This section determines the biaxial strain in its plane at which the band gap of SnPbSeS (single layer) reaches 1.39 eV, within 0.01 eV. The question is answered by calculations with revPBE in FLEUR MaX-R8.1. The calculations rest on crystal structures obtained beforehand by relaxation with LDA. Results can be obtained at -1.5, -0.75, 0, +0.75 and +1.5 %, and at no other settings.

The starting point is 0 %, which gives 1.31 eV. As the value is too low and the direction of change is not yet known, a second run at -1.5 % is performed, with a result of 1.26 eV. According to a linear estimate from the last two runs, the target lies at about +2.40 %. The calculation is carried out at +1.5 %, the nearest available setting, and produces 1.43 eV. A linear estimate based on the last two results places the target near +0.79 %. The run is therefore made at +0.75 %, the closest available setting, and yields 1.37 eV. The search ends without a setting that meets the tolerance. The target of 1.39 eV falls between the values obtained for +0.75 % and +1.5 %, two neighbouring settings, and the nearer result is that of +0.75 %, namely 1.37 eV. Interpolating linearly between them gives an estimate of about +1.00 %.